## Picking one of the crystals that contain sodium by its entropy at 298 K

In this example we search among 15 crystals that contain sodium. The goal is an entropy at 298 K of 27.50 J/(K·mol of atoms), within 0.90 J/(K·mol of atoms). We run PBEsol calculations in VASP 6.6.1, one candidate after another.

The table below lists the mean atomic mass of every candidate. These values are already known.

```
candidate             mean atomic mass (u)
Na2In2Se3S (Cm)                       68.1
NaLiS (half-Heusler)                  20.7
NaNbO3 (R-3)                          32.8
NaYS2 (R-3m)                          44.0
Na2LiPb (F-43m)                       65.0
NaFeAs (P4/nmm)                       51.3
Na2AgSn (F-43m)                       68.1
NaCoO2 (R-3m)                         28.5
NaI (rock salt)                       74.9
K7NaS4 (P-43m)                        35.4
NaNbO3 (R3c)                          32.8
NaAgCl2 (P4/mmm)                      50.4
KNa3O2 (Pn-3m)                        23.3
NaInS2 (R-3m)                         50.5
K5Na3S4 (P-43m)                       32.7
```

Earlier work on crystals that contain sodium gives us a hint. If the mean atomic mass is higher, the entropy at 298 K is mostly higher as well. We follow this hint when choosing.

Our first choice is Na2LiPb. For it we obtain 42.21 J/(K·mol of atoms). The result is above what we want. We turn to K7NaS4, which has a lower mean atomic mass of 35.4 u. Its calculation gives 39.05 J/(K·mol of atoms). The value lies above the target. The next candidate should have a lower mean atomic mass. KNa3O2 has 23.3 u, and it gives 29.73 J/(K·mol of atoms). This result is too high. So we pick a crystal with a lower mean atomic mass. We choose NaLiS, whose mean atomic mass is 20.7 u. It gives 27.63 J/(K·mol of atoms). Here we have found the crystal we were looking for. No more candidates need checking.